## A screen of films with (110) faces that contain fluorine by ionisation energy

The aim is to find, among 11 films with (110) faces that contain fluorine, a crystal whose ionisation energy is 6.27 eV to within 0.20 eV. Candidates were calculated one after another using r2SCAN in VASP.

The table below gives, for each candidate, the band gap obtained in earlier calculations.

```
candidate,crystal structure,film,band gap (eV)
LiF(110),rock salt,12.9 Å,6.976
Rb2SiF6(110),Fm-3m,9.2 Å,7.630
Cs3AlF6(110),Fm-3m,13.0 Å,5.888
Rb2NaCoF6(110),Fm-3m,6.1 Å,1.026
Li2VO2F(110),C2/m,7.9 Å,0.638
Cs2YAgF6(110),Fm-3m,6.6 Å,3.580
SrF2(110),fluorite,16.3 Å,6.334
K2SiF6(110),Fm-3m,5.7 Å,7.944
Cs2PtH3F3(110),Fmm2,12.4 Å,2.898
Cs2TlMoF6(110),Fm-3m,13.5 Å,1.740
RbNaF2(110),P4/mmm,13.2 Å,5.347
```

For films with (110) faces that contain fluorine, earlier results indicate that the ionisation energy is mostly higher where the band gap is larger. The choice of candidates follows this tendency.

Starting with K2SiF6(110), the result is 8.73 eV.

The next candidate is Cs2YAgF6(110), selected for its smaller band gap of 3.580 eV, since the previous value was too high. Its result is 6.36 eV.

The result falls within the tolerance, so this crystal is the one that was looked for, and the search ends after two runs.